In this example we ask at which biaxial strain in the (010) plane the band gap of Hf2SiSnO8 (P-1) reaches 4.80 eV, within 0.01 eV. We answer the question with calculations using HSE06@PBE in GPAW 26.7.0. These calculations start from crystal structures that had been relaxed with PBEsol. The calculations can be carried out only at the following settings: -1, -0.5, 0, +0.5 and +1 %.

At 0 %, the calculated value is 4.85 eV.

So far the result is too high. To find out which direction lowers it, we try +1 % and obtain 4.75 eV.

Assuming a straight line through the two most recent points, we expect the target at about +0.50 %. The run at +0.5 %, the nearest available setting, gives 4.80 eV.

The result meets the target of 4.80 eV within the tolerance, and no further runs are needed.